# Target change in volume per atom search across barium-doped crystals

Task: among 12 barium-doped crystals, locate one whose change in volume per atom lies within 0.200 % of 8.214 %. Each candidate gets its own PBE calculation in the unnamed code. Earlier calculations supply the distance to the site's neighbours of the candidates. They appear in the following table.

```
candidate	crystal structure	defect	mean distance to neighbours (Å)
Cs3La3Si2I4	Cc	Ba-doped, cell of 24 atoms	3.28
Y2Si2O7	P2_1/m	Ba-doped, cell of 44 atoms	2.72
CaMnF4	I4/mcm	Ba-doped, cell of 24 atoms	2.66
SrCeO3	P3m1	Ba-doped, cell of 30 atoms	2.76
LaPd2Ge2	I4/mmm	Ba-doped, cell of 25 atoms	3.42
KCaCO3F	P-6m2	Ba-doped, cell of 28 atoms	2.78
Sr4Sn2BiSbP4	I4mm	Ba-doped, cell of 24 atoms	3.25
RbNaH2O2	Pm	Ba-doped, cell of 36 atoms	3.08
SrHfO3	I4/mcm	Ba-doped, cell of 40 atoms	2.84
Cs2MnTe2	C2/c	Ba-doped, cell of 30 atoms	3.88
SrCaTi2O6	I-42m	Ba-doped, cell of 40 atoms	2.81
SrCa5	C2/m	Ba-doped, cell of 36 atoms	4.01
```

The choice follows a trend from earlier results: in barium-doped crystals, the distance to the site's neighbours and change in volume per atom mostly move in opposite directions, so a larger distance to the site's neighbours points to a smaller change in volume per atom.

First candidate: Ba-doped RbNaH2O2. Its change in volume per atom comes out at 0.832 %.

Below target, so a smaller distance to the site's neighbours is next: Ba-doped Y2Si2O7 (2.72 Å) gives 4.326 %.

We need a higher value and turn to Ba-doped CaMnF4, with a smaller distance to the site's neighbours of 2.66 Å. It returns 8.109 %.

This crystal is the one the search looks for, so it stops here.